## Electron affinity search among films that contain sulfur

Candidates: 11 films that contain sulfur. Target electron affinity 2.808 eV ± 0.100 eV. One calculation per candidate, TPSS, VASP. Before the runs, all structures had been relaxed with r2SCAN.

Band gap for each candidate, from earlier calculations:

| candidate | crystal structure | film | band gap (eV) |
|---|---|---|---|
| ThSO(100) | P4/nmm | 9.8 Å | 2.0 |
| Pb2SeS(100) | P4/nmm | 6.4 Å | 0.8 |
| BeS(10-10) | wurtzite | 11.8 Å | 3.6 |
| Mg2SeS(100) | Pmmn | 5.6 Å | 0.7 |
| CdPb2S3(100) | Immm | 8.0 Å | 1.5 |
| Zn3SeS2(11-20) | P3m1 | 7.7 Å | 2.5 |
| Cd3SeS2(010) | Imm2 | 6.3 Å | 1.7 |
| CdPbTeS(11-20) | R3m | 8.4 Å | 1.3 |
| K2S(111) | antifluorite | 12.7 Å | 2.3 |
| Pb5Se2S3(010) | Immm | 9.2 Å | 1.0 |
| CsCSN(100) | Pnma | 4.1 Å | 4.5 |

Guide for the search: in earlier results for films that contain sulfur, electron affinity mostly falls as band gap rises, a larger band gap going with a smaller electron affinity.

First candidate: CsCSN(100). Electron affinity: 1.392 eV.

This is too low, so the next candidate has a smaller band gap: Zn3SeS2(11-20), with 2.5 eV. It gives 3.460 eV.

Above target, so larger band gap next: BeS(10-10), band gap 3.6 eV, gives 2.823 eV.

This is the crystal sought. Search closed.